# Finding the biaxial strain in the (001) plane that gives SiGe (P2_1/m) the wanted strain normal to the plane

Here's a search for the biaxial strain in the (001) plane at which SiGe (P2_1/m) has a strain normal to the plane of 0.5 % (tolerance 0.1 %). All runs are PBEsol, done in the unnamed plane-wave code. For reference, the setup only allows runs at -2, -1, +1 and +2 %.

I started at +2 % and got −0.9 %. The value so far is too low. Since a crystal that is stretched in a plane usually gets thinner across it, the next setting to try is −1 %, which gave 0.5 %. That's within the tolerance, so the search is done.